# Target strain normal to the plane for Ti2VSi3 (Amm2): search over biaxial strain in the (010) plane

The aim is to find the biaxial strain in the (010) plane at which the strain normal to the plane of Ti2VSi3 (Amm2) reaches 0.5 %, within 0.1 %. This is determined by calculations with LDA in CP2K. Runs can be performed at -1, -0.5, +0.5 and +1 %, and at no other setting.

The first run, at +1 %, gives −1.0 %. It is known that a crystal that is stretched in a plane usually gets thinner across it. As the value was too low, the search moved to +0.5 %, and the result was −0.5 %. From a straight line through the two latest runs, the target lies at about −0.50 %. The nearest setting available is −0.5 %. It gives 0.5 %. This is within the tolerance, and the search was stopped after three runs.

Table of all runs, listed in the order in which they were carried out:

```
strain (%)  normal strain (%)
1                        −1.0
0.5                      −0.5
−0.5                      0.5
```